Which of these 10 crystals that contain gallium has a minimum direct gap of 1.601 eV, within 0.080 eV? The minimum direct gap is calculated for one candidate at a time with LDA in FLEUR. Relaxation of the structures was done separately, with PBE.

The mean atomic mass of each candidate is known in advance and listed here.

| candidate | structure | mean atomic mass (u) |
|---|---|---|
| AlGa2InO6 | R3 | 37.72 |
| GaAlAs2 | P-4m2 | 61.64 |
| GaAlN2 | P-4m2 | 31.18 |
| YSc2Ga2N5 | R3m | 38.83 |
| ScAl2Ga3N6 | P3m1 | 32.68 |
| GaIn3O6 | R3 | 51.02 |
| GaAlSb2 | P-4m2 | 85.06 |
| GaAlP2 | P-4m2 | 39.66 |
| Ga3InN4 | P3m1 | 47.50 |
| GaN | NiAs type | 41.87 |

Earlier results for crystals that contain gallium show that those with a higher mean atomic mass mostly have a smaller minimum direct gap. We use this to choose the next candidate.

Candidate one is GaAlN2, which gives 2.650 eV. That is above the target. A crystal with a higher mean atomic mass should help, so GaIn3O6 (51.02 u) is next, giving 1.162 eV. By a linear estimate, the target needs a mean atomic mass of about 45.17 u. Among the remaining crystals, Ga3InN4 is closest at 47.50 u. Its result is 0.574 eV. Against the rule of thumb, Ga3InN4 ends up further from the target. The mean atomic mass is not the only thing that matters here. Since the result is too low, we turn to ScAl2Ga3N6, which has a lower mean atomic mass (32.68 u). It gives 2.462 eV. The linear estimate is a mean atomic mass of about 39.44 u. GaAlP2, whose mean atomic mass is 39.66 u, comes nearest and gives 1.560 eV. This is the crystal we were looking for, so the search stops here.